The search covers 12 crystals that contain yttrium. Goal: a minimum direct gap of 3.637 eV, within 0.100 eV. Each candidate is run separately with BLYP in Quantum ESPRESSO 7.5. The crystal structures were relaxed beforehand with PBE.

The mean atomic mass is already known for every candidate:

| candidate | mean atomic mass (u) |
|---|---|
| LuYSi2O7 (C2/m) | 39.3 |
| YAlSi2O7 (C2/m) | 25.8 |
| YGaN2 (I4_1/amd) | 46.7 |
| YAlN2 (I4_1/amd) | 36.0 |
| Y2ScInO6 (R3) | 43.4 |
| LaYO3 (P3m1) | 55.2 |
| Y2SiGeO7 (Pm) | 35.5 |
| YScSi2O7 (C2/m) | 27.5 |
| Y2ScInN4 (I4/mmm) | 49.2 |
| YAlO3 (cubic perovskite) | 32.8 |
| YInN2 (I4_1/amd) | 57.9 |
| YAlO3 (R-3c) | 32.8 |

The choice rests on earlier results for crystals that contain yttrium. There, the minimum direct gap is mostly smaller where the mean atomic mass is higher. To begin, YAlN2 was calculated. It gives 1.367 eV. The last result is below the target, so the search moves to a lower mean atomic mass. YAlSi2O7, with 25.8 u, gives 4.997 eV. The last two points suggest, on a straight line, a mean atomic mass of about 29.6 u. With 27.5 u, YScSi2O7 is the closest remaining choice, giving 4.555 eV. The last result is above the target, so the search moves to a higher mean atomic mass. YAlO3 (cubic perovskite), with 32.8 u, gives 3.568 eV. The search ends here, after four runs. This crystal is the one sought.